Among crystals of two elements: a crystal with a target density

A density of 9.72 g/cm³ is wanted, within 0.30 g/cm³. The candidates are 13 crystals of two elements. Each is calculated in turn, with PBE+D3(BJ) in VASP.

For each candidate, the mean atomic mass is known in advance. The values are as follows.

```
candidate,structure,mean atomic mass (u)
InSe,P6_3/mmc,96.90
BiF3,Fm-3m,66.49
ZnS,P6_3mc,48.72
NaBi,P4/mmm,115.98
CoH,rock salt,29.97
PtP,wurtzite,113.03
Fe2O3,R-3c,31.94
PtSe2,R3m,117.67
SnO2,P-3m1,50.24
MgGe4,P4/mmm,62.96
SiO2,P4_12_12,20.03
SiO2,CdI2 type,20.03
AlP,P6_3mc,28.98
```

Earlier results for crystals of two elements show that those with a higher mean atomic mass mostly have a higher density. This is used to guide the choice.

The first choice is SnO2, with a result of 6.11 g/cm³.

The value is too low. The next candidate, InSe, has a higher mean atomic mass (96.90 u). For it, 5.45 g/cm³ is obtained.

For InSe, the value moved the wrong way. The mean atomic mass is therefore not the only factor. The search goes on. Being below the target, the result points to a higher mean atomic mass. For PtSe2 (mean atomic mass 117.67 u), the calculation gave 9.81 g/cm³.

With this crystal, the search is complete after three runs.